## Finding a crystal with a given ionisation energy among films that contain lanthanum

Goal: one of 8 films that contain lanthanum with an ionisation energy of 4.26 eV, within 0.03 eV. Candidates are calculated singly with PBEsol in SIESTA 5.4.2. For the structures, I used the result of a relaxation with PBE done before these runs. The band gap of each candidate is known from earlier calculations and is listed below.

```
candidate       crystal structure    film  band gap (eV)
KLaHf2O6(100)                Imm2  11.7 Å            3.6
LaAgSO(100)                P4/nmm   8.2 Å            1.5
SrLaI4(001)                  C2/c   6.2 Å            0.5
Ba2LaNbO6(010)               C2/m  12.3 Å            2.9
Ba2LaTaO6(010)               C2/m   6.1 Å            2.6
LaSbTe(100)                P4/nmm   8.8 Å            0.2
La4Se3N2(100)                Pnnm  10.8 Å            0.8
LaYSb2(11-20)                R-3m   4.5 Å            0.6
```

I choose the next candidate using a trend seen earlier for films that contain lanthanum: where the band gap is larger, the ionisation energy is mostly higher as well.

The first candidate is LaAgSO(100), with an ionisation energy of 4.00 eV.

Below the target. A crystal with a larger band gap comes next, Ba2LaTaO6(010) with 2.6 eV, giving 4.24 eV.

The result lies within the tolerance, so this crystal is the one sought.